Calculations with r2SCAN in VASP 6.6.1 determine the ionisation energy of 15 films that contain silicon, one at a time, until one comes to 4.274 eV, within 0.100 eV.

Below is the band gap of each candidate, taken from earlier calculations.

<table>
<tr><th>candidate</th><th>crystal structure</th><th>film</th><th>band gap (eV)</th></tr>
<tr><td>Cu2SiSe3(010)</td><td>Cc</td><td>11.6 Å</td><td>0.5</td></tr>
<tr><td>SiO2(0001)</td><td>P3_221</td><td>5.5 Å</td><td>4.2</td></tr>
<tr><td>SiGeN2O(010)</td><td>Cc</td><td>11.3 Å</td><td>2.9</td></tr>
<tr><td>CdSiBi2(110)</td><td>I-42d</td><td>9.2 Å</td><td>0.2</td></tr>
<tr><td>SiGeSnN4(010)</td><td>P2_1/m</td><td>6.3 Å</td><td>1.0</td></tr>
<tr><td>ZnSiN2(11-20)</td><td>P3m1</td><td>6.1 Å</td><td>1.7</td></tr>
<tr><td>Si2Ge3Sn(010)</td><td>Imm2</td><td>18.2 Å, H-capped</td><td>0.7</td></tr>
<tr><td>ZrSiC2(11-20)</td><td>R3m</td><td>8.2 Å</td><td>0.9</td></tr>
<tr><td>Li2SiO3(110)</td><td>Cmc2_1</td><td>9.2 Å</td><td>5.0</td></tr>
<tr><td>NaLiSiH6(110)</td><td>F-43m</td><td>7.5 Å</td><td>2.3</td></tr>
<tr><td>Si2N2O(110)</td><td>Cmc2_1</td><td>4.7 Å</td><td>4.0</td></tr>
<tr><td>Si5Sn(11-20)</td><td>P3m1</td><td>8.0 Å, H-capped</td><td>1.4</td></tr>
<tr><td>SiGe(0001)</td><td>P-6m2</td><td>6.4 Å, H-capped</td><td>1.3</td></tr>
<tr><td>AlSiP3(001)</td><td>Pnma</td><td>12.1 Å</td><td>0.7</td></tr>
<tr><td>Ca2Si(111)</td><td>antifluorite</td><td>4.1 Å</td><td>0.9</td></tr>
</table>

Earlier data on films that contain silicon show that the ionisation energy is mostly higher where the band gap is larger. This holds for films that contain silicon and directs the search.

First, SiO2(0001) is calculated: 8.595 eV.

The result exceeds the target. Cu2SiSe3(010), whose band gap is smaller at 0.5 eV, follows and gives 5.298 eV.

The target lies below this value, so CdSiBi2(110), at a smaller band gap of 0.2 eV, is calculated next: 4.373 eV.

The search ends with this crystal, which meets the target of 4.274 eV after three runs.